How the biaxial strain in the (0001) plane controls the density of Ge3Sn (P3m1)

The target is a density of 5.545 g/cm³ for Ge3Sn (P3m1), with a tolerance of 0.010 g/cm³. The setting to be varied is the biaxial strain in the (0001) plane. All runs use LDA in CP2K 2026.2. Only the settings -0.8, 0, +0.8 and +1.6 % can be computed. Values between them are not available.

At 0 %, the starting point, the value is 5.698 g/cm³.

So far the result is too high. It is known that stretching a crystal usually lowers its density. The search therefore moves to +1.6 %. The value there is 5.547 g/cm³. The result is close enough to 5.545 g/cm³. The search is complete after two runs.